Searching crystals of space group Cm for a target estimated Vickers hardness

Which of these 10 crystals of space group Cm has an estimated Vickers hardness of 4.48 GPa, to within 0.20 GPa? We find out by calculating candidates one after another with MACE-MPA-0 in MACE.

Here is the mean nearest-neighbour distance of each candidate, taken from earlier calculations:

| candidate | mean nearest-neighbour distance (Å) |
|---|---|
| Al2GaIn2P5 | 2.424 |
| AlGa2In3P6 | 2.453 |
| B6Sb5As | 2.227 |
| AlGaInSb2As | 2.604 |
| Ge7C | 2.240 |
| Ga5SbAs4 | 2.504 |
| Al2BSb2As | 2.305 |
| Si11Ge | 2.370 |
| GeSn3C2 | 2.283 |
| GaIn5As6 | 2.606 |

For crystals of space group Cm, earlier results point to a trend: as the mean nearest-neighbour distance goes up, the estimated Vickers hardness mostly goes down. So a larger mean nearest-neighbour distance suggests a lower estimated Vickers hardness, and we pick accordingly.

Our first run is on AlGa2In3P6, which gives 5.46 GPa.

The result is above target, so a larger mean nearest-neighbour distance is called for. Ga5SbAs4 has 2.504 Å and comes out at 4.42 GPa.

This crystal fits the requirement, which wraps up the search after two runs.